Finding the pressure at which Ni2HN (P-4m2) reaches a target mean nearest-neighbour distance

At what pressure is the mean nearest-neighbour distance of Ni2HN (P-4m2) 1.7195 Å, to within 0.0030 Å? We find out with PBEsol calculations in GPAW. Runs are possible only at 0, 4, 8 and 16 GPa.

We start at 0 GPa and get 1.7278 Å.

The value so far is too high. Since pressure usually brings the atoms closer together, the next run uses 8 GPa. It gives 1.7029 Å.

By a straight line through the two latest runs, the target falls at about 2.7 GPa. The closest setting, 4 GPa, yields 1.7146 Å.

No setting reaches 1.7195 Å within the tolerance. 0 GPa and 4 GPa are neighbours, and their results bracket the target, but neither lies within the tolerance. The closest is 4 GPa, with 1.7146 Å. A straight line between the two results reaches 1.7195 Å at about 2.5 GPa.